We search 12 crystals of space group P4mm that contain sulfur for a density of 6.41 g/cm³, within 0.20 g/cm³, running rev-vdW-DF2 in VASP 6.6.1 for one candidate at a time.

The mean atomic mass of each candidate is already known and listed below:

| candidate | mean atomic mass (u) |
|---|---|
| PbSnS2 | 98 |
| SnPb3S4 | 109 |
| CdSn3S4 | 75 |
| Pb2SeS | 131 |
| MgTiS3 | 34 |
| CdCu2PbS4 | 72 |
| BeSnS2 | 48 |
| Cd7SnSe6S2 | 90 |
| Mg3CdS4 | 39 |
| Mg2Zn2Te2SeS | 68 |
| MgCuS2 | 38 |
| MgCu3S4 | 43 |

Among crystals of space group P4mm that contain sulfur, a higher mean atomic mass has mostly gone with a higher density in earlier results, and this guides which candidate we try. The calculation for MgCuS2, our first candidate, gives a density of 3.08 g/cm³. The result is below the target, which points to a crystal with a higher mean atomic mass. For PbSnS2, with a mean atomic mass of 98 u, the value obtained is 6.36 g/cm³. That matches the target within the tolerance. This crystal is the one we were looking for.